Search over 13 crystals with the fluorite structure for a density of 3.933 g/cm³ within 0.200 g/cm³. Method: SevenNet-l3i5 in SevenNet 0.13.0, one candidate per run. Known mean atomic mass of each candidate:

| candidate | mean atomic mass (u) |
|---|---|
| SiO2 | 20 |
| SrF2 | 42 |
| HfS2 | 81 |
| CoSi2 | 38 |
| ErH2 | 56 |
| NiSi2 | 38 |
| RuSi2 | 52 |
| HfSe2 | 112 |
| ZrH2 | 31 |
| HfH2 | 60 |
| CeO2 | 57 |
| TiH2 | 17 |
| TiF2 | 29 |

Earlier results for crystals with the fluorite structure show that those with a higher mean atomic mass mostly have a higher density. This guides the choice.

The first run, for HfH2, gives 11.329 g/cm³. Too high, hence TiH2, with mean atomic mass 17 u, which is lower. It gives 3.824 g/cm³. This is the crystal sought. The search took two runs.